### Finding the wanted mean nearest-neighbour distance among crystals of space group C2/m that contain sulfur

We search 8 crystals of space group C2/m that contain sulfur for a mean nearest-neighbour distance of 2.85 Å, with a tolerance of 0.02 Å. Candidates are calculated one by one using PBEsol in ABINIT. The mean atomic mass needs no new calculation. Its values for all candidates are:

```
candidate  mean atomic mass (u)
Zr2TiSnS8                 50.46
CsK2La3S6                 68.35
BaSn2PbS4                 88.77
Ta2SO4                    65.42
Sr6Si2SO                  62.99
ZrTiSn2S8                 52.75
Na3Lu2YS6                 58.35
Cs2KLa3S6                 76.17
```

Within crystals of space group C2/m that contain sulfur, earlier results show that the mean nearest-neighbour distance is mostly larger when the mean atomic mass is higher. Candidates are chosen with this in mind.

For ZrTiSn2S8, the first candidate, the calculation gives 2.49 Å. This is too low, so the next candidate has a higher mean atomic mass: Ta2SO4, with 65.42 u. It gives 1.96 Å. Ta2SO4 went the wrong way relative to the target. The mean atomic mass does not tell the whole story, so the search continues. Since the value is below the target, the next choice is BaSn2PbS4, whose mean atomic mass is higher at 88.77 u. The result is 2.86 Å. This crystal is the one that was looked for, and the search ends.